# Identification of a crystal with a given shear modulus from among crystals of space group Pm

Among 13 crystals of space group Pm, one is sought whose shear modulus equals 132 GPa within 2 GPa. The candidates are calculated one after the other with SevenNet-l3i5 in SevenNet. For each candidate, the formation energy has already been calculated. The values are as follows.

\begin{tabular}{lr}
\hline
candidate & formation energy (eV/atom) \\
\hline
Al3Ga3Ni2Pt2 & -0.675 \\
Pd3PtGe2Sn2 & -0.495 \\
Co2Pt2Si3Ge & -0.546 \\
Zr4CoPt3Si4 & -1.092 \\
Hf4V2C3N3 & -1.161 \\
Zn7HgSe4S4 & -0.669 \\
NiCu8Ag6Pt & 0.073 \\
Pd4SiGe3 & -0.476 \\
CoPtIr2Si4 & -0.643 \\
Zr2HfTi3H6 & -0.413 \\
Co2Ni2Si3Ge & -0.463 \\
Co2Pd2Si3Ge & -0.482 \\
HfTiCr2N2 & -0.766 \\
\hline
\end{tabular}

The choice is guided by earlier results for crystals of space group Pm: where the formation energy is higher, the shear modulus mostly takes a smaller value. Starting with Co2Ni2Si3Ge, the calculated shear modulus is 41 GPa. To raise the result, the search moves to a lower formation energy: Hf4V2C3N3, with -1.161 eV/atom, gives 131 GPa. Hf4V2C3N3 meets the target with 131 GPa, after two runs in total.